Looking through crystals that contain scandium for the formation energy we are after

Here is the question. Which of these 12 crystals that contain scandium has a formation energy of -0.88 eV/atom, within 0.10 eV/atom? We calculate the formation energy one candidate at a time, with optB88-vdW in SIESTA 5.4.2. Here is the mean nearest-neighbour distance of each candidate. We know these from earlier calculations.

| candidate | mean nearest-neighbour distance (Å) |
|---|---|
| ScSbTeSe2 (R3m) | 2.83 |
| LuScCl2O2 (P4mm) | 2.40 |
| ScV2N2Cl (P-6m2) | 2.09 |
| LiLu4ScS8 (F-43m) | 2.53 |
| ScInN2 (P4/mmm) | 2.31 |
| LaScO3 (R-3c) | 2.15 |
| YScIr4 (F-43m) | 2.80 |
| ScTi2AgO6 (I-42m) | 2.05 |
| LiScZn4Ge4 (P4mm) | 2.59 |
| LiScAl6 (Fm-3m) | 2.90 |
| Sc4GeSnTe8 (C222) | 2.92 |
| ScAl2InN4 (Cmmm) | 2.19 |

Here is a rule of thumb for crystals that contain scandium. When the mean nearest-neighbour distance is larger, the formation energy is mostly higher, too. Earlier results support this, and we use it to choose.

1. Take ScV2N2Cl first. It gives -1.50 eV/atom.
2. The result is too low, so the next mean nearest-neighbour distance should be larger. ScInN2 has 2.31 Å. It gives -1.12 eV/atom.
3. Use the last two results for a linear estimate. It gives a mean nearest-neighbour distance near 2.45 Å. The best match left is LuScCl2O2, at 2.40 Å, which gives -3.33 eV/atom.
4. The rule of thumb fails for LuScCl2O2. Its result is further from the target. The mean nearest-neighbour distance is only part of the picture. We fell short. So we pick Sc4GeSnTe8, which has a larger mean nearest-neighbour distance of 2.92 Å. The result is -0.89 eV/atom.

That is close enough to the target. This crystal is the one, and it took four runs to find.